Which pressure gives LuYN2 (P-3m1) a minimum direct gap of 0.70 eV? A deviation of up to 0.01 eV is accepted. The minimum direct gap is calculated with r2SCAN in VASP 6.6.1. The available settings are 0, 4, 8, 12 and 16 GPa. No others can be computed.

The first setting tried is 8 GPa. It yields 0.83 eV. The result lies above the target. Which way to move is not yet clear, so a second run follows at 12 GPa. It gives 0.76 eV. The linear estimate from the last two runs is about 15.4 GPa. We take 16 GPa, the nearest available, and obtain 0.70 eV. That is within the tolerance, so no further run is needed. Total: three runs.